Control of the volume per atom of Al2CuAgTe4 (P1) through the biaxial strain in the (001) plane

I searched for the biaxial strain in the (001) plane at which the calculated volume per atom of Al2CuAgTe4 (P1) equals 30.042 Å³ within 0.060 Å³. All runs used HSE06 in VASP. Only a fixed set of settings could be run, namely 0, +1, +2 and +3 %.

My first calculation was made at 0 % and gave 29.342 Å³. The last result was too low, and because stretching a crystal usually gives it more volume, the following run used +2 %. It returned 30.056 Å³. This falls within the tolerance, and the search was complete. Between the runs, the value of 30.042 Å³ would be met exactly at roughly +1.96 %.